The question is at which biaxial strain in the (001) plane the density of Zn3Ga (Immm) comes to 6.61 g/cm³ to within 0.01 g/cm³. It is answered by calculations with PBE in VASP. The protocol allows calculations at -1, 0, +1 and +2 % and at no intermediate or further settings.

Starting at -1 %, the calculation yields 6.73 g/cm³.

The current result is too high. It is known that stretching a crystal usually lowers its density, so the search moves to +1 %, where the value is 6.61 g/cm³.

This meets the target of 6.61 g/cm³ within the tolerance, and the search stops here.